This search asks which biaxial strain in the (11-20) plane gives ZnS (P6_3mc) a mean nearest-neighbour distance of 2.3230 Å, within 0.0006 Å. The calculations are done with PBEsol in VASP 6.6.1. Runs can be done at -0.5, 0, +0.5 and +1 %, but not at any setting in between or beyond.

Our starting point is 0 %, which gives 2.3198 Å. The current result is too low. Given that stretching a crystal usually moves its atoms apart, the setting +1 % is the sensible next step, and it yields 2.3264 Å.

A straight line through the last two runs reaches the target at about +0.48 %. The nearest available setting is +0.5 %, which gives 2.3232 Å. That is close enough to the target of 2.3230 Å, so the search ends after three runs.